From a set of 14 crystals that contain nitrogen, a crystal with a minimum direct gap of 1.170 eV (tolerance 0.100 eV) is sought. The calculations are carried out with PBEsol+D3(BJ) in GPAW, for one candidate at a time. The calculations start from structures that had already been relaxed at the r2SCAN level. For all candidates, the mean atomic mass is available in advance, as shown below.

```
candidate        mean atomic mass (u)
Al2InP2N (Imm2)                    41
AlGa5N6 (R3)                       38
NaN3 (R-3m)                        16
AlN (P6_3/mmc)                     20
GaSb3N4 (P3m1)                     61
Si3Ge3N8 (Pm)                      30
BaSrHN (Cm)                        60
GaAlN2 (P-4m2)                     31
AlGa3B2N6 (Cm)                     28
Ga5InN6 (P3m1)                     46
SrZn2N2 (P-3m1)                    49
SiGe5N8 (Pm)                       36
SrC2S2N2 (C2/c)                    29
AlN (rock salt)                    20
```

In earlier results for crystals that contain nitrogen, those with a higher mean atomic mass have, for the most part, a smaller minimum direct gap. The selection of candidates takes this into account. The first candidate is GaAlN2, whose minimum direct gap comes out as 2.882 eV. Too high, so Ga5InN6 is tried next, with a higher mean atomic mass of 46 u. Its result is 0.801 eV. A straight line through the last two results puts the target at a mean atomic mass of about 43 u. Among the remaining candidates, Al2InP2N comes nearest, with 41 u, and it gives 0.848 eV. Too low. The search turns to AlGa5N6, whose mean atomic mass of 38 u is lower, and finds 2.328 eV. The search ends here without a match. Judging by the results obtained so far and by the rule that guided the search, the crystal sought should have a mean atomic mass between 38 u and 41 u, yet none of the candidates not yet computed falls within that interval. The closest value found was that of Al2InP2N, at 0.848 eV.